We want the uniaxial strain along y at which AgInTe2 (chalcopyrite) has a band gap of 0.11 eV, give or take 0.01 eV. The runs below use PBE in the unnamed plane-wave code. The settings available are -5.48, -0.7, 0 and +0.78 %. No other values can be run.

At +0.78 % the result is 0.00 eV. The first run already used the setting at the end of the range, and the value came out too low. That leaves only the settings on one side to try, so the next run was 0 %. It gave 0.05 eV.

From the last two results, a straight line hits the target at roughly −0.94 %. The nearest setting, −0.7 %, gives 0.07 eV. The last step helped but fell short, so the next run goes further, to −5.48 %. The result is 0.11 eV. That is within the tolerance, so the search stops here.